### A search among films with (11-20) faces for a prescribed electron affinity

We search 14 films with (11-20) faces for one with an electron affinity of 2.186 eV within 0.090 eV, calculating electron affinity with r2SCAN in VASP 6.6.1 for one candidate at a time.

For each candidate, the band gap is available from earlier calculations and is given in the table below.

```
candidate          crystal structure    film  band gap (eV)
In2SbAs(11-20)                   R3m   6.7 Å           0.55
Al2In2P3N(11-20)                P3m1   7.7 Å           1.47
ZnCdTe2(11-20)                  P3m1   8.8 Å           2.24
ZnHgSeS(11-20)                   R3m   4.0 Å           2.14
Al2InPN2(11-20)                 P3m1   3.5 Å           2.34
Cd2HgTe2Se(11-20)               P3m1   9.0 Å           1.33
ScInO3(11-20)                    R3c  10.8 Å           2.55
NaSnP(11-20)                  P6_3mc   5.9 Å           1.15
ScAlN2(11-20)                    R3m   6.6 Å           2.37
CaClF(11-20)                P6_3/mmc   3.9 Å           6.18
In5Sb3As2(11-20)                 R3m   9.0 Å           1.04
Cd4Te2SeS(11-20)                 R3m   8.8 Å           1.77
Al2SbP(11-20)                    R3m  16.6 Å           0.75
AlIn2SbP2(11-20)               P-3m1   3.8 Å           0.18
```

For films with (11-20) faces, a smaller electron affinity is mostly found together with a larger band gap, according to earlier results. Candidates are chosen accordingly.

Initial candidate: Cd4Te2SeS(11-20), with 3.998 eV. The next candidate, CaClF(11-20), has a larger band gap of 6.18 eV, chosen because the last result was too high. Its result is 2.214 eV. As this result lies within tolerance of the target value, this crystal is the one sought.